Which of 11 films that contain nitrogen has a minimum direct gap of 0.95 eV, within 0.07 eV? To answer this, PBEsol calculations in the unnamed code were run for one candidate at a time. For reference, the candidates' mean nearest-neighbour distances from earlier calculations were as follows.

```
candidate          crystal structure                    film  mean nearest-neighbour distance (Å)
Sc2Al3GaN6(10-10)                  –  9 Å, Sc at the surface                               1.9201
ScAlIn2N4(010)                    Cm                   6.8 Å                               1.9543
SiGeN2O(100)                    P2_1                   4.8 Å                               1.6567
Ge3N4(0001)                   P6_3/m                   6.2 Å                               1.7836
Sc2AlInN4(010)                    Cm                   7.8 Å                               2.0493
GaInN2(010)                       Cm                   5.0 Å                               1.9466
Sc4AlN5(010)                    Immm                   6.6 Å                               2.1442
SrTaNO2(010)                  Pmc2_1                  23.0 Å                               2.0523
AlAsN2O(010)                      Cc                  11.6 Å                               1.7310
Zn2GaNO2(100)                 Cmc2_1                   9.6 Å                               1.9104
Cd2Ge2As3N(110)                    –   8 Å, N at the surface                               2.2107
```

Earlier data on films that contain nitrogen linked a larger mean nearest-neighbour distance with a smaller minimum direct gap in most cases. This relation, limited to films that contain nitrogen, directed the search. The first calculation, for AlAsN2O(010), returned 2.19 eV. Above target, so the search moved to a larger mean nearest-neighbour distance: Sc2AlInN4(010) (2.0493 Å) gave 0.51 eV. From the last two points, a straight line gave about 1.9659 Å for the mean nearest-neighbour distance at the target. ScAlIn2N4(010), with 1.9543 Å, was nearest among those left and gave 1.42 eV. After three runs, no crystal was found. The results and the search rule placed the mean nearest-neighbour distance of the wanted crystal between 1.9543 Å and 2.0493 Å, and none of the remaining candidates lay in that interval. The nearest value came from Sc2AlInN4(010), with 0.51 eV.